You wanted to know at which pressure TiTaAl2 (Pmmm) has a lattice parameter a of 2.8318 Å, to within 0.0020 Å. I ran PBE in SIESTA 5.4.2 at several settings to find out. Runs are possible at 0, 1.5, 3 and 6 GPa and at no setting in between.

The run at 0 GPa came first, with 2.8412 Å. With the current value too high, and given that pressure usually shortens the lattice parameters, the sensible next step was 3 GPa. It produced 2.8246 Å. Going by a straight line through the last two points, about 1.7 GPa should hit the target. The nearest setting, 1.5 GPa, gave 2.8328 Å. Since that falls inside the tolerance, no further runs were needed. In total it took three runs.

Below is a table of all the runs described above, in the order I made them.

```
pressure (GPa)   a (Å)
0               2.8412
3               2.8246
1.5             2.8328
```